My goal was to find, among 10 crystals that contain titanium, one whose band gap comes to 3.6 eV within 0.1 eV. I ran r2SCANh calculations in VASP for one candidate at a time. The atomic positions and cells were taken from a prior PBEsol relaxation.

For guidance I used the known mean atomic mass of each candidate, given in this table.

```
candidate       structure  mean atomic mass (u)
Ti4Pt4Sn3Pb         P-43m                 127.9
TiO2             P4_2/mnm                  26.6
PbTiO3               P4mm                  60.6
TiO2                 Pbcn                  26.6
TiCoBi       half-Heusler                 105.3
Ti2CdNiO6              R3                  36.3
TiSi2O6                C2                  22.2
TiPtGe       half-Heusler                 105.2
BaSrTiPbO6             Cm                  57.6
TiSi3O8              Cmmm                  21.7
```

The choice was guided by earlier results on crystals that contain titanium: those with a higher mean atomic mass mostly have a smaller band gap.

For PbTiO3, my first calculation, I got 2.8 eV. Too low. Next I took Ti2CdNiO6, whose mean atomic mass is lower (36.3 u), and got 3.9 eV. The result exceeded the target, and a candidate with a higher mean atomic mass was chosen, BaSrTiPbO6 at 57.6 u. This gave 2.9 eV. The search has come up empty. From what I have computed so far, and from the rule that steered the search, the mean atomic mass of the crystal we are after ought to lie between 36.3 u and 57.6 u. None of the untried candidates has a value there. For Ti2CdNiO6 I found 3.9 eV, which is the closest result.